# Finding the pressure that gives Cr2HF (P-4m2) the wanted maximum atomic spin moment

We want to know at what pressure the maximum atomic spin moment of Cr2HF (P-4m2) comes to 2.08 μB, give or take 0.04 μB. To find out, we run PBEsol in CP2K. The available settings are 0, 1.5, 3 and 6 GPa. Nothing in between can be computed.

Our starting point is 0 GPa, with a result of 2.92 μB. The first run used the setting at one end of the range, and its result was already too high. That leaves only the settings on one side, so the next run uses 3 GPa, which gives 2.75 μB. Since the last step went the right way without reaching the target, we try 6 GPa, further on, which gives 2.07 μB. This value is close enough to the target, and we stop after three runs. Between the runs, an interpolation puts exactly 2.08 μB at roughly 5.96 GPa.